# On the band gap of crystals of space group I4mm and the search for a target value

To identify which of 11 crystals of space group I4mm has a band gap of 5.0 eV within 0.2 eV, we compute the band gap of individual candidates sequentially with PBEsol in VASP.

The candidates and their known mean atomic mass are listed as follows.

\begin{tabular}{lr}
\hline
candidate & mean atomic mass (u) \\
\hline
HCl & 18.23 \\
Sn3Se & 108.78 \\
NaCl & 29.22 \\
TiAl3 & 32.20 \\
KBr & 59.50 \\
ZrAgAu & 132.02 \\
MgS & 28.18 \\
SnTe & 123.16 \\
Al & 26.98 \\
AlNi3 & 50.77 \\
AlN & 20.49 \\
\hline
\end{tabular}

For crystals of space group I4mm, prior data suggest that the mean atomic mass and the band gap move in opposite directions: a higher mean atomic mass mostly coincides with a smaller band gap. This relation is used to guide the search.

The search starts with SnTe, which gives 0.5 eV. The result being too low, the search proceeds to TiAl3, whose mean atomic mass of 32.20 u is lower. It returns 0.0 eV. For TiAl3, the value departed from the target against expectation, so the mean atomic mass alone does not determine the outcome. The search proceeds nonetheless. With the result too low, HCl is selected for its lower mean atomic mass (18.23 u). Its calculated value is 5.1 eV. Accordingly, this is the crystal in question, and the search ends here.